Screening crystals that contain bromine for a given mean nearest-neighbour distance

Which of these 12 crystals that contain bromine has a mean nearest-neighbour distance of 2.44 Å, within 0.03 Å? We calculate the mean nearest-neighbour distance with MACE-MPA-0+D3(BJ) in MACE, one candidate at a time. Here are the candidates together with their known mean atomic mass.

```
candidate    structure  mean atomic mass (u)
CaBrCl        P2_12_12                  51.8
Cs2Pb2Br5Cl     I4/mmm                 111.5
Cd2AsBr           P3m1                  94.9
H6C6Br3N        P2_1/m                  20.7
K2ZnH2Br2       P4/mmm                  43.6
K2SrH2Br2       P4/mmm                  46.8
PbSbS2Br          C2/m                  94.6
ScAgBr4           P2/m                  78.7
GaAgBr4           Cmcm                  82.9
Bi2IBr            C2/m                 156.2
Cs2Sn2I3Br3       Pmmm                 112.4
Cs6Br4O           R-3c                 103.0
```

Earlier results for crystals that contain bromine suggest a trend: a higher mean atomic mass usually comes with a larger mean nearest-neighbour distance. The choice of candidates follows this trend.

1. We start with Bi2IBr. Its mean nearest-neighbour distance is 3.01 Å.
2. Since we are above the target, we move to a lower mean atomic mass. The candidate is Cs2Sn2I3Br3 (112.4 u), and it gives 3.20 Å.
3. Here the rule of thumb fails: Cs2Sn2I3Br3 takes us further from the target. The mean atomic mass alone does not decide the result, but we continue. To bring the result down, we pick a crystal with a lower mean atomic mass, namely CaBrCl at 51.8 u. The calculation gives 2.77 Å.
4. That is too high, so we turn to a crystal with a lower mean atomic mass: K2ZnH2Br2, with 43.6 u. It gives 2.46 Å.

This crystal meets the target of 2.44 Å within the tolerance, so it is the one we were looking for. The search took four runs.